### Biaxial strain in the (001) plane needed for a given density of LaAu (Cmcm)

For LaAu (Cmcm), the biaxial strain in the (001) plane is adjusted until the density comes to 10.435 g/cm³, within 0.008 g/cm³. The density is calculated with PBEsol in the unnamed plane-wave code. Runs are available only at -1, -0.5, 0, +0.5 and +1 %.

Run one is at 0 % and gives 10.479 g/cm³. The last result was too high. The next setting was chosen on the side indicated by a known effect. That effect is that stretching a crystal usually lowers its density. With +1 %, the value is 10.399 g/cm³.

A straight line through the last two runs reaches the target at about +0.55 %. The nearest available setting is +0.5 %. It gives 10.439 g/cm³. The target of 10.435 g/cm³ is reached within the tolerance. The search ends here after three runs.

Each run described above appears in the table below. The order is the order of computation.

```
strain (%)	density (g/cm³)
0	10.479
1	10.399
0.5	10.439
```